## Finding the biaxial strain in its plane that gives Ga2SeS (single layer) a chosen minimum direct gap

Using PBE in VASP 6.6.1, we vary the biaxial strain in its plane for Ga2SeS (single layer) until its minimum direct gap comes to 1.557 eV, within 0.030 eV. Runs are possible only at the following settings: 0, +1, +2 and +3 %.

At +1 %, the first result is 1.943 eV. Too high so far, and with one point the direction is unknown. The run at +2 % gives 1.745 eV. A linear estimate from the last two runs puts the target near +2.9 %. We run at +3 %, the closest setting available, and get 1.562 eV. That is within the tolerance, which ends the search after three runs.